Using VASP at the r2SCAN level, we searched for the biaxial strain in the (0001) plane giving Mg2ZnO3 (P-6m2) an in-plane stress of 1.21 GPa, within 0.30 GPa. We can carry out calculations at -1, -0.5, +0.5 and +1 %, and at no other settings.

A first calculation at -1 % yields -2.78 GPa.

Because more stretching needs more tensile stress, a result that is too low calls for a move towards -0.5 %. That run gives -1.32 GPa.

From the last two runs, a linear estimate gives roughly +0.37 %. The run at +0.5 %, the closest available, yields 1.28 GPa.

With 1.28 GPa at +0.5 %, the target of 1.21 GPa is met after three runs.